Among 14 crystals that contain sodium, a crystal with a bulk modulus of 187.58 GPa, within 7.00 GPa, was sought by calculating the bulk modulus of one candidate after another with SevenNet-0+D3(BJ) in SevenNet 0.13.0. The formation energy of each candidate is known from earlier calculations and is listed in the following table.

| candidate | formation energy (eV/atom) |
|---|---|
| Na2Sr6BiSbO12 (R-3) | -2.394 |
| NaZr2BiO6 (P4/mmm) | -2.510 |
| KNa4AgSb2 (R-3m) | -0.402 |
| NaMgHI2 (P2/m) | -1.011 |
| NaLiTa2O6 (Pmm2) | -2.705 |
| Na2AsPH8O10 (Pm) | -1.515 |
| NaScTi2O6 (Fm-3m) | -2.795 |
| Na2Nb4O11 (C2/m) | -2.481 |
| NaLi3Ta2Nb2O12 (Cm) | -2.464 |
| CsNaF2 (R-3m) | -2.636 |
| NaTa3O8 (Pmmn) | -2.775 |
| K3NaS2O8 (P-3m1) | -2.021 |
| NaCeTi2O6 (Fm-3m) | -3.044 |
| Cs3Na3Br2O2 (Fmmm) | -1.453 |

Earlier results for crystals that contain sodium show that those with a higher formation energy mostly have a lower bulk modulus, and this trend guided the choice.

1. For Na2Nb4O11, the first crystal calculated, the bulk modulus is 54.53 GPa.
2. Since the value falls short of the target, the next candidate is NaCeTi2O6, whose formation energy is lower at -3.044 eV/atom. Its result is 187.59 GPa.

This crystal is therefore the one that was sought, and the search ended there.